On the choice of pressure for a specified density in MgAg (CsCl type)

The target is a density of 6.583 g/cm³ for MgAg (CsCl type), with a tolerance of 0.030 g/cm³. The pressure is varied between runs, each calculated with PBEsol in VASP 6.6.1. At settings other than 0, 2.5, 5 and 10 GPa, no runs could be done.

The search begins at 0 GPa, where the result is 6.202 g/cm³.

The current result is too low, and pressure raises the density. This fixes the side on which the next setting is chosen. At 5 GPa the calculation gives 6.582 g/cm³. Since this value satisfies the tolerance, the search terminates after two runs.